## Finding the biaxial strain in the (001) plane at which Mg4ZrN4 (P-43m) reaches a set band gap

Goal: the biaxial strain in the (001) plane at which the band gap of Mg4ZrN4 (P-43m) reaches 4.065 eV, within 0.008 eV. Calculations use PBE0@PBE in GPAW. Geometry relaxation was done separately, using PBE. The available settings are 0, +0.5, +1 and +1.5 %. No others can be run.

The search starts at 0 %, which gives 4.226 eV. An extreme setting was used for the first run. The value it gave was too high. The search can only move one way from there. +1 % came next. It gave 4.113 eV. A straight line through the last two runs reaches the target at about +1.42 %. The nearest available setting is +1.5 %. It gives 4.060 eV. This is within the tolerance. The search ends here.